This memo records a search among 16 crystals that contain chlorine for a density of 2.943 g/cm³ within 0.060 g/cm³, calculating one candidate at a time with r2SCAN in VASP 6.6.1.

Known mean atomic mass for all candidates:

| candidate | structure | mean atomic mass (u) |
|---|---|---|
| Rb2SnI4BrCl | I4mm | 101 |
| Cs6IClO2 | P-6m2 | 99 |
| Sr4Cl5F3 | P-43m | 49 |
| Rb4ZnHgCl8 | Pm | 64 |
| RbCoCl3 | P6_3/mmc | 50 |
| Cs2SnBr5Cl | I4mm | 91 |
| Rb2AlTlCl6 | P4/mmm | 61 |
| CdHClO | P6_3mc | 41 |
| K4ICl3 | Pm-3m | 49 |
| Rb2LaAgCl6 | Fm-3m | 63 |
| Rb2ZnPtCl6 | P-3m1 | 64 |
| Cs2TeICl5 | I4mm | 78 |
| Rb2SeCl6 | Fm-3m | 51 |
| Cs2CdPbBr5Cl | Pmmm | 102 |
| Li2BrCl | Fd-3m | 32 |
| CsSnI2Cl | P4/mmm | 108 |

Guide for crystals that contain chlorine: a higher mean atomic mass mostly means a higher density, according to earlier results. Rb2SeCl6 is calculated first. Its density is 3.023 g/cm³. To bring the value down, a crystal with a lower mean atomic mass is taken: Sr4Cl5F3, at 49 u. Its result is 3.318 g/cm³. The result for Sr4Cl5F3 moved away from the target, contrary to the rule of thumb. The mean atomic mass is therefore not the only factor. The search continues. Since the value exceeds the target, Li2BrCl is chosen next for its lower mean atomic mass of 32 u. Result: 2.913 g/cm³. This crystal meets the target of 2.943 g/cm³ within tolerance. The search ends after three runs.